Here, 13 crystals of space group P-6m2 that contain nickel are candidates for an elastic constant C11 of 257.29 GPa, with a tolerance of 7.00 GPa. Their elastic constants C11 are calculated singly with PET-OMat-S, run in UPET 0.3.1, until one fits. Earlier calculations provide the volume per atom of each candidate, as listed below.

| candidate | volume per atom (Å³) |
|---|---|
| Al2Ga2Ni7 | 12.354 |
| CdNi2Ag2Ge | 15.402 |
| FeCo2Ni | 10.780 |
| In3Ni6CuAg2 | 16.218 |
| Ni2CuRu | 11.953 |
| CdNi2Cu2Ge | 13.414 |
| Ni2CuSn | 15.323 |
| CdNi2Au2Ge | 15.513 |
| TiNi6SiGe5 | 13.098 |
| TaNi6Si3Ge3 | 12.729 |
| Ni2SeS | 14.403 |
| LaNiAg | 22.436 |
| Co6NiPt | 11.510 |

Among crystals of space group P-6m2 that contain nickel, previous calculations indicate that a larger volume per atom usually goes with a lower elastic constant C11. This trend informs which candidate to examine next.

Calculated first, CdNi2Au2Ge has an elastic constant C11 of 175.77 GPa.

Too low, then. Moving to a smaller volume per atom leads to Ni2CuRu (11.953 Å³), for which the calculation returns 309.79 GPa.

Linear estimation gives a volume per atom of about 13.348 Å³ for the target. Among the candidates left, CdNi2Cu2Ge lies nearest at 13.414 Å³, and its result is 187.47 GPa.

A linear estimate from the last two results gives a volume per atom of about 12.580 Å³. TaNi6Si3Ge3 is nearest among those left. Its volume per atom is 12.729 Å³, and it gives 233.32 GPa.

The last result lies below the target, which points to a crystal with a smaller volume per atom. Al2Ga2Ni7, at 12.354 Å³, produces 256.70 GPa.

With this value close to 257.29 GPa, the search has found its crystal after five runs.